### Choosing from crystals that contain tantalum by transverse speed of sound

The target is a transverse speed of sound of 4.046 km/s, within 0.080 km/s, among 14 crystals that contain tantalum. Each candidate's transverse speed of sound is calculated in turn with PET-OMat-S in UPET. Below is the mean atomic mass of each candidate, which is already known.

| candidate | structure | mean atomic mass (u) |
|---|---|---|
| HfTaSi3Ge | Cm | 86.1 |
| TaNbP2 | Pc | 84.0 |
| TaNb4C5 | P-6m2 | 61.3 |
| Ta2NbCN2 | Amm2 | 82.5 |
| TaNb2CN2 | P3m1 | 67.8 |
| TiTaVC3 | P3m1 | 52.6 |
| TaNb3Bi2As2 | Pmm2 | 128.4 |
| TiTaV2Si4 | Pmm2 | 55.4 |
| TaNbAl6 | C2/m | 54.5 |
| Ta2WCN2 | Pm | 97.6 |
| Ta2Pt | I4/mcm | 185.7 |
| TaNb3P4 | C2 | 72.9 |
| TaWCN | Pmm2 | 97.7 |
| Ta3Nb3C4N2 | C2 | 74.8 |

Earlier results for crystals that contain tantalum show that those with a higher mean atomic mass mostly have a lower transverse speed of sound. I used this to choose the candidates.

The search begins with TaNbP2, whose transverse speed of sound is 3.596 km/s.

The value is too low, so a lower mean atomic mass is needed. TaNb4C5, at 61.3 u, gives 3.146 km/s.

Against the rule of thumb, TaNb4C5 moved the value away from the target. The mean atomic mass evidently does not decide alone. I continued from there. Since the value is too low, the next choice is TiTaVC3, whose mean atomic mass is lower at 52.6 u. The result is 4.644 km/s.

The linear estimate from the last two results is a mean atomic mass of about 56.1 u. The closest remaining candidate is TiTaV2Si4, at 55.4 u, giving 2.622 km/s.

Since the value is too low, the next choice is TaNbAl6, whose mean atomic mass is lower at 54.5 u. The result is 4.032 km/s.

This is the crystal I was looking for, so the search ends here.